There are 10 crystals that contain germanium to choose from. We look for one with a maximum zone-centre phonon frequency without LO shift of 390 cm⁻¹, within 20 cm⁻¹. The maximum zone-centre phonon frequency without LO shift is calculated with optB88-vdW in VASP, one candidate at a time.

The table below lists the candidates with their known mean atomic mass.

| candidate | structure | mean atomic mass (u) |
|---|---|---|
| WSiGe | I4mm | 94.85 |
| GeSn | zinc blende | 95.67 |
| GePbC2 | P-4m2 | 75.96 |
| CoGe2 | fluorite | 68.06 |
| Ru4Si3Ge | R3 | 70.15 |
| Si2Ge3Sn | Imm2 | 65.46 |
| SiGe | wurtzite | 50.36 |
| NbGe2 | I4/mmm | 79.39 |
| GeCO4 | I-4 | 24.77 |
| Si3Ge | P-6m2 | 39.22 |

The choice is guided by earlier results for crystals that contain germanium. In those, the mean atomic mass and the maximum zone-centre phonon frequency without LO shift mostly move in opposite directions. A higher mean atomic mass therefore points to a lower maximum zone-centre phonon frequency without LO shift.

GeSn is calculated first. Its maximum zone-centre phonon frequency without LO shift is 218 cm⁻¹.

This is too low. So we pick a crystal with a lower mean atomic mass: NbGe2, with 79.39 u. It gives 208 cm⁻¹.

Here the rule of thumb does not hold. The result for NbGe2 went the wrong way. The mean atomic mass is not the only thing that counts. We try further candidates. We are below the target. Next is Si2Ge3Sn, with a lower mean atomic mass of 65.46 u. Its result is 381 cm⁻¹.

The value agrees with 390 cm⁻¹ within the tolerance. So this crystal is the one we wanted.